At which biaxial strain in the (001) plane does the volume per atom of Pt2Si (I4/mmm) come to 15.81 Å³, within a tolerance of 0.01 Å³? Calculations with PBE, carried out in CP2K, are used to answer this. Runs were possible at -1, -0.5, 0, +0.5 and +1 % only, and the discussion below is confined to these settings.

A first run is made at 0 %, yielding 15.87 Å³. At -0.5 %, the calculation gives 15.81 Å³. This setting was selected because the preceding value was too high and because stretching a crystal usually gives it more volume. This lies within the tolerance, and the search therefore ends after two runs.